For BAs (zinc blende), the aim is a volume per atom of 13.979 Å³, within 0.040 Å³, and the quantity to be varied is the biaxial strain in the (110) plane. The calculations were carried out at the PET-OMat-S level in UPET. Calculations are, however, available only at -1, 0, +1 and +2 %, so the answer must be drawn from these settings alone.

A first calculation at +1 % produces 14.222 Å³. It is known that stretching a crystal usually gives it more volume. As the result obtained so far is too high, the search moves accordingly to -1 %, where the value is 13.743 Å³. A linear estimate from the last two points places the target near 0.0 %, so the next run is at 0 %, the closest setting available. It gives 13.976 Å³. With the target met to within the tolerance, nothing further is required.